The biaxial strain in the (0001) plane at which TiMo3CN3 (P3m1) has an in-plane stress of -10.84 GPa (tolerance 1.00 GPa) is determined from a series of PET-OMAD-S calculations with UPET. Calculations are available only at -1.6, -0.8, +0.8 and +1.6 %.

At -0.8 %, the calculation yields -4.97 GPa. It is known that more stretching needs more tensile stress. As the value so far is too high, the search continued with -1.6 %. The result was -10.36 GPa. The deviation from the target -10.84 GPa is within the tolerance, so the search stops here.